Search for a target maximum atomic spin moment among crystals that contain manganese

The target was a maximum atomic spin moment of 2.833 μB, within 0.090 μB, and the candidates were 10 crystals that contain manganese. I calculated them one at a time with WC in SIESTA 5.4.2. The crystal structures had been relaxed with PBE before these calculations. The density of states near the Fermi level of each candidate was already known from earlier calculations:

| candidate | structure | DOS within 0.2 eV of the Fermi level (states/eV per atom) |
|---|---|---|
| MnFe4Ni2 | R-3m | 1.4 |
| Mn2GaAg4Si | R-3m | 0.3 |
| MnFe3 | Cmmm | 1.0 |
| Mn6GaCdC2 | P4/mmm | 0.9 |
| MnCdTeSe | P3m1 | 0.2 |
| MnFe3B4 | Pm | 0.6 |
| MnZnTeSe | P3m1 | 0.3 |
| Mn2ZnAu | P4/mmm | 0.6 |
| MnNi2Sn | Heusler | 0.6 |
| Mn2BiSb | P-6m2 | 0.5 |

Among crystals that contain manganese, earlier results showed density of states near the Fermi level and maximum atomic spin moment mostly moving in opposite directions: a higher density of states near the Fermi level usually meant a smaller maximum atomic spin moment. This guided the choice. My first pick was MnZnTeSe, with a result of 4.453 μB. Since the value was too high, I went for MnFe3, with a higher density of states near the Fermi level of 1.0 states/eV per atom. It came out at 2.314 μB. A linear estimate from the previous two results put the target at a density of states near the Fermi level near 0.8 states/eV per atom. Next was Mn6GaCdC2, whose density of states near the Fermi level of 0.9 states/eV per atom was the closest left, and it came out at 2.945 μB. After three runs, I stopped the search with nothing found. The target was 2.833 μB. The results and the search rule put the wanted density of states near the Fermi level between 0.9 states/eV per atom and 1.0 states/eV per atom, and no candidate left untried had a density of states near the Fermi level there. The nearest we got was Mn6GaCdC2, with 2.945 μB.